**Finding the right biaxial strain in the (0001) plane for the mean nearest-neighbour distance of Li7NbO6 (R3)**

The mean nearest-neighbour distance of Li7NbO6 (R3) should come to 1.929 Å, within 0.003 Å. The question is which biaxial strain in the (0001) plane achieves this, and PET-OMat-S calculations in UPET 0.3.1 settle it. Runs were possible at a fixed set of values, namely -2, -1, 0, +1 and +2 %.

The first run, at +2 %, gives 1.965 Å. The result is too high. Basic physics says that stretching a crystal usually moves its atoms apart. This makes 0 % the sensible next setting. It returns 1.938 Å. By a linear estimate, the target lies near −0.7 %. The next run uses the closest setting, −1 %. It returns 1.923 Å. No setting hits the target. The results for −1 % and 0 %, two neighbouring settings, bracket 1.929 Å. Both miss by more than the tolerance. The nearest is −1 %, which gives 1.923 Å. Drawing a straight line between the two results puts the target at roughly −0.6 %.